# CdCoIrSi (P4mm): locating a target maximum atomic spin moment as a function of strain along [001] under uniaxial stress

The strain along [001] under uniaxial stress at which the maximum atomic spin moment of CdCoIrSi (P4mm) reaches 0.17 μB, within 0.01 μB, is determined from PBEsol calculations performed with VASP. Calculations were restricted to -1, -0.5, 0, +0.5 and +1 %.

An initial run at 0 % yields 0.20 μB. A value above the target is obtained, so a second point is required to establish the trend. At −0.5 %, 0.23 μB results. A straight line through the last two runs reaches the target at about +0.50 %. The nearest available setting, +0.5 %, gives 0.17 μB. The target of 0.17 μB is thus met at +0.5 %, with 0.17 μB, after three runs.